Selecting from single layers by ionisation energy

Here we search 8 single layers for an ionisation energy of 6.30 eV within 0.10 eV. We run HSE06 calculations in VASP 6.6.1, one candidate after the other. The crystal structures were relaxed beforehand with a different method, PBE. For each candidate, the band gap is known from previous calculations. We list these values first.

| candidate | band gap (eV) |
|---|---|
| Zr2Hf2TeSe3S4 | 1.00 |
| In2S3 | 1.89 |
| Bi3Sb3Se5S4 | 1.15 |
| GdLuBr6 | 5.44 |
| BaGeO2 | 2.60 |
| Bi2S3 | 1.72 |
| SrCdBr4 | 4.40 |
| BiSb3Te6 | 1.07 |

For single layers, earlier results give a useful rule: the band gap and the ionisation energy mostly rise together, so a larger band gap points to a higher ionisation energy. We let this guide the search. The search starts at BiSb3Te6, and the ionisation energy we obtain is 5.44 eV. Too low. We therefore choose In2S3, with a larger band gap of 1.89 eV, and obtain 7.51 eV. Fitting a straight line through the last two points, we aim for a band gap of about 1.41 eV. That leads us to Bi3Sb3Se5S4 (1.15 eV), which gives 6.09 eV. To bring the result up, we pick a crystal with a larger band gap, namely Bi2S3 at 1.72 eV. The calculation gives 6.92 eV. After four runs, the search ends without a match. The results so far, together with the rule that guided the search, place the wanted crystal at a band gap between 1.15 eV and 1.72 eV, but none of the untried candidates falls in that range. The closest result was that of Bi3Sb3Se5S4, at 6.09 eV.